Screening films with (100) faces that contain phosphorus for a set surface energy

We have 10 films with (100) faces that contain phosphorus and want one with a surface energy of 1.29 J/m², give or take 0.02 J/m². Each candidate gets its own PET-OMAD-S calculation in UPET.

Earlier work has calculated the mean nearest-neighbour distance for all candidates. The table lists them.

```
candidate       crystal structure    film  mean nearest-neighbour distance (Å)
GaIn2P3(100)                 Imm2   6.0 Å                                 2.41
CaNi2P2(100)               I4/mmm   7.7 Å                                 2.33
AlGa4P5(100)                  I-4  17.4 Å                                 2.36
AlGa2P3(100)                I-4m2   7.7 Å                                 2.33
Ga2InAs2P(100)              I-4m2   8.1 Å                                 2.43
Al2AsP(100)                Pmn2_1   9.8 Å                                 2.36
SrSnP(100)                 P4/nmm   4.3 Å                                 2.59
Al3As2P(100)                I-4m2   4.0 Å                                 2.36
Ga3As2P(100)                I-4m2   8.0 Å                                 2.39
In5Sb2P3(100)               I-4m2   6.5 Å                                 2.60
```

Among films with (100) faces that contain phosphorus, a larger mean nearest-neighbour distance mostly goes with a lower surface energy, according to earlier results. The search uses this to pick its next candidate. The search starts with Ga3As2P(100). Its surface energy is 0.70 J/m². That is too low, so we pick a crystal with a smaller mean nearest-neighbour distance: CaNi2P2(100), with 2.33 Å. It gives 1.28 J/m². The result meets the target of 1.29 J/m², so this crystal is the answer.